The question is at which share of Hf replaced by Zr the transverse speed of sound of BaSrHf2O6 (Cmcm) reaches 3.49 km/s, within 0.02 km/s. I approached it with MACE-MPA-0+D3(BJ) calculations in MACE. Please keep in mind that only 0, 25, 75 and 100 % can be computed. Intermediate settings are not accessible.

At 75 %, the calculation gives 3.63 km/s. Too high, but with only one run the direction is unknown. A run at 0 % gave 3.40 km/s.

Linearly, the target would be reached at about 29 %. The nearest setting available is 25 %, and it yields 3.48 km/s. That is close enough to the target of 3.49 km/s, and the search concludes after three runs.